This search uses PBE in the unnamed code to find out at which biaxial strain in the (001) plane the maximum zone-centre phonon frequency without LO shift of MgZnO2 (Cmmm) comes to 569.1 cm⁻¹, within 0.2 cm⁻¹. The available settings are limited to -1.6, -0.8, 0, +0.8 and +1.6 %.

First up is 0 %, giving 569.7 cm⁻¹. The value is too high so far. One run is not enough to tell which direction helps, so we try -0.8 % next, which gives 572.8 cm⁻¹.

Since the last step made things worse, we switch to +1.6 %, on the opposite side. The result is 568.1 cm⁻¹. A linear estimate from the last two runs points to about +1.09 %. The closest setting we can use is +0.8 %, and it gives 569.2 cm⁻¹. This is close enough to 569.1 cm⁻¹, and the search ends.

Below is a summary of all runs, in the same order in which they were carried out.

```
strain (%)  max. phonon at Γ, no LO shift (cm⁻¹)
0                                          569.7
-0.8                                       572.8
1.6                                        568.1
0.8                                        569.2
```